The lattice parameter a of Ba2LaTaO6 (C2/m) as a function of the pressure

The question is at which pressure the lattice parameter a of Ba2LaTaO6 (C2/m) reaches 10.242 Å, within 0.010 Å. Calculations with PBEsol in SIESTA 5.4.2 provide the answer. Only the settings 0, 2.5, 5 and 10 GPa can be examined, as the runs are restricted to these values.

The search begins at 0 GPa, where the value is 10.476 Å. Because pressure usually shortens the lattice parameters, a result that is too high points to the side of the range where 5 GPa lies, and the run at that setting gave 10.349 Å. A straight line through the last two results reaches the target at about 9.2 GPa. The nearest available setting is 10 GPa, which gives 10.238 Å. That result falls within the tolerance, which brought the search to an end.

In the table below, the runs described above appear in the sequence in which they were performed.

| pressure (GPa) | a (Å) |
|---|---|
| 0 | 10.476 |
| 5 | 10.349 |
| 10 | 10.238 |